# Target volume per atom in crystals that contain lead

We calculate the volume per atom of 9 crystals that contain lead one after the other with HSE06 in the unnamed code, until a value lies within 0.8 Å³ of 31.0 Å³. Known values of mean atomic mass for all candidates:

| candidate | structure | mean atomic mass (u) |
|---|---|---|
| SiSnPb2O8 | Immm | 57.43 |
| CaPb2 | Pnma | 151.49 |
| TiZn2PbO6 | R3 | 48.18 |
| PbS2 | Fd-3m | 90.44 |
| PbTiO3 | R3m | 60.61 |
| PbZrO3 | Imma | 69.28 |
| ScTaPb2O6 | I4/m | 73.63 |
| CsPbBr3 | Pnma | 115.96 |
| Co2Sn3Pb | Fmm2 | 113.53 |

For crystals that contain lead, earlier results indicate that the volume per atom is mostly larger where the mean atomic mass is higher. The choice of candidates follows this trend. For TiZn2PbO6, the first candidate, the volume per atom comes out at 11.2 Å³. To bring the value up, Co2Sn3Pb is chosen for its higher mean atomic mass of 113.53 u. It yields 18.3 Å³. Since the value is below the target, the next candidate has a higher mean atomic mass: CaPb2 at 151.49 u, giving 31.3 Å³. This is the crystal the search was looking for.